**Crystals of three elements: locating a crystal by its effective electron mass**

The aim is to find, among 8 crystals of three elements, one with an effective electron mass of 0.9 mₑ (tolerance 0.1 mₑ). Each candidate is calculated in turn with SCAN+rVV10 in VASP. All calculations use structures relaxed previously with HSE06. Earlier calculations give the following band gaps for the candidates:

```
candidate  structure  band gap (eV)
Sr2MgSb2      Cmc2_1            1.2
MgCN2           R-3m            4.4
Si3GeC2       Cmc2_1            1.4
Ba2MgAs2      Cmc2_1            1.2
Bi2SeO6         Ccce            2.6
MgHgS2            Cm            1.4
YVO4        I4_1/amd            3.4
Ca2PtO4         Pbam            1.5
```

Among crystals of three elements, a larger band gap has mostly gone with a larger effective electron mass in earlier results, so the search uses that.

1. I started with Ba2MgAs2. Result: 0.4 mₑ.
2. Below target, so the next candidate has a larger band gap: Bi2SeO6 at 2.6 eV. It gives 0.5 mₑ.
3. Too low. Moving to a larger band gap, I ran MgCN2 (band gap 4.4 eV) and got 0.9 mₑ.

This crystal meets the target within the tolerance. Total: three runs.